Matching a wanted maximum atomic spin moment among crystals that contain phosphorus

Our goal is a crystal with a maximum atomic spin moment of 3.37 μB, within 0.20 μB, among 16 crystals that contain phosphorus. With PBE+U in VASP, we calculate one candidate at a time until we find one. Before starting, we gather the volume per atom of each candidate from earlier calculations in the following table.

```
candidate  structure  volume per atom (Å³)
Eu6Pd6P17      I-43m                 20.05
NaVPO4          C2/c                 14.44
GdCu2P2       P4/nmm                 16.10
EuGe2P2       P4_2mc                 23.67
BaEuGe4P4     P4_2mc                 24.46
Gd2TlP2       Cmc2_1                 24.45
K2CoP2O7     P-42_1m                 15.41
MnP3O9            Cc                 14.46
SrV2P2O8         R-3                 12.22
GdRe4P12        Im-3                 16.35
SrEuP2         P-62m                 28.01
MnNiP2O8      P2_1/m                 11.22
LiEuP           Pnma                 21.13
Eu2AuAsP      Cmc2_1                 26.52
BaMn2P2O8        P-3                 16.51
Mn3P2O8       P2_1/c                 12.55
```

For crystals that contain phosphorus, earlier results suggest that a larger volume per atom mostly goes with a larger maximum atomic spin moment. This trend helps us decide which candidate to try next.

We start with Gd2TlP2, whose maximum atomic spin moment comes out as 7.06 μB. Since we are above the target, the next candidate should have a smaller volume per atom. We choose Mn3P2O8, whose volume per atom is 12.55 Å³, and get 4.66 μB. Too high. A crystal with a smaller volume per atom should bring us closer, so we try MnNiP2O8 with 11.22 Å³, which gives 3.41 μB. This matches the target of 3.37 μB, so the search stops after three runs.